To find the biaxial strain in the (001) plane giving MgNi3C (Pm-3m) a volume per atom of 10.051 Å³ (tolerance 0.020 Å³), a series of LDA calculations was carried out in VASP. Runs can be carried out at -3, -2, -1 and 0 %, and nowhere in between.

Starting at 0 %, the result is 10.451 Å³. At this stage the result is too high. It is known that stretching a crystal usually gives it more volume, so the search moved to -2 %, which gave 10.174 Å³.

On a linear estimate from the two latest runs, the target lies near -2.9 %. The nearest setting is -3 %, giving 10.040 Å³. This lies within the tolerance, so the search ends here.